### A search over crystals that contain tantalum for a target density of states near the Fermi level

Here is the question. Which of these 11 crystals that contain tantalum has a density of states near the Fermi level of 0.58 states/eV per atom, within 0.02 states/eV per atom? We calculate the density of states near the Fermi level one candidate at a time, with PBEsol in SIESTA. The atoms were not relaxed in these runs. That step had been done before, with r2SCAN.

We do know the mean atomic mass of every candidate. The table lists it:

```
candidate	structure	mean atomic mass (u)
Ti2Ta3	I4/mmm	128
TaVSi2As2	P4mm	73
TaWMoP3	R3	92
ZrTa3Si2	Fmm2	115
Ta2Mo2CN3	P3m1	76
Ta5CoMo4	P4/mmm	135
HfTaGeO6	Imm2	59
TaN	WC type	97
TaMo2Si5Ge	Cm	65
TaPtGe	P4/nmm	150
TiTa2MoC2	P3m1	88
```

Earlier results for crystals that contain tantalum show a trend. Those with a higher mean atomic mass mostly have a higher density of states near the Fermi level. We use this to guide the choice.

1. We calculate HfTaGeO6 first and get 0.09 states/eV per atom.
2. The value is below the target. Next comes a crystal with a higher mean atomic mass: TiTa2MoC2, at 88 u. Its result is 0.58 states/eV per atom.

This meets 0.58 states/eV per atom within the tolerance. So the search has found its crystal.